For NbP (I4_1md), the pressure is varied until the mean nearest-neighbour distance is 2.5151 Å within 0.0020 Å. Each run is an r2SCAN calculation in VASP. Calculations are available at 0, 3, 6 and 12 GPa and at no other settings.

Starting at 3 GPa: 2.5264 Å.

Next run: 12 GPa, chosen because the value is too high and pressure usually brings the atoms closer together. It gives 2.4923 Å.

By a straight line through the last two points, the target lies at about 6.0 GPa. The run at 6 GPa, the closest setting available, gives 2.5147 Å.

Target reached within the tolerance after three runs, so no further runs are needed.